# Selecting from crystals of space group Pm-3m by transverse speed of sound

Calculations with PBE in VASP 6.6.1 are used to search 12 crystals of space group Pm-3m. The target is a transverse speed of sound of 2.04 km/s, with a tolerance of 0.10 km/s. One candidate is calculated at a time.

We begin with known results. Earlier calculations provide the volume per atom of each candidate, as listed below.

| candidate | volume per atom (Å³) |
|---|---|
| Zr3NbN4 | 11.79 |
| La3InC | 28.83 |
| Sc3AlN | 17.27 |
| Na4ClF3 | 16.08 |
| HfTa3C4 | 11.50 |
| Ti3NbN4 | 9.93 |
| K8Se3S | 37.76 |
| ZnCd3O4 | 12.95 |
| Hf3CrN4 | 11.24 |
| GePb3Se4 | 28.49 |
| Mn4P | 16.06 |
| Hf3NbN4 | 11.44 |

Earlier results for crystals of space group Pm-3m show a pattern. Those with a larger volume per atom mostly have a lower transverse speed of sound. This guides the choice of candidates.

The search starts with Mn4P, which gives 2.52 km/s.

This is too high. The next candidate should have a larger volume per atom. We take Sc3AlN, with a volume per atom of 17.27 Å³. It gives 5.04 km/s.

Against expectation, Sc3AlN moved away from the target. The volume per atom is a useful guide, but not a complete one. We proceed. A candidate with a larger volume per atom should bring the value down. The next one is La3InC, whose volume per atom is 28.83 Å³, and it gives 2.42 km/s.

The result lies above the target. We therefore turn to a crystal with a larger volume per atom: K8Se3S, at 37.76 Å³. Its value is 2.02 km/s.

The result matches the target of 2.04 km/s. This crystal is the one sought.